To find where the maximum atomic spin moment of SrMnCO2 (Pmmm) comes to 2.667 μB, within 0.006 μB, we vary the strain along [100] under uniaxial stress and calculate each setting with r2SCAN in VASP 6.6.1. We take the structures as relaxed with PBEsol and do not relax them again. Only the settings -1, 0, +1 and +2 % are available for calculation.

The first run, at 0 %, gives 2.593 μB. That is too low, and one run does not show which way to go, so we try -1 %. It gives 2.552 μB. Fitting a straight line to the last two runs, we expect the target at about +1.8 %. The run at +2 %, the nearest setting, returns 2.666 μB. That is within the tolerance, so the search stops here.